For LiZnP (half-Heusler), the share of P replaced by N is sought at which a volume per atom of 11.0 Å³ is obtained, with a tolerance of 0.3 Å³. All runs were carried out with PBEsol in VASP 6.6.1. Runs can be carried out at 0, 25, 50, 75 and 100 % and at no other settings.

At 25 %, a value of 13.9 Å³ is obtained. With the value too high and the direction of change not yet known, a second setting, 75 %, is tried. This gives 11.0 Å³. The result therefore agrees with the target of 11.0 Å³ within the tolerance, so no further runs were made. In total, two runs were required.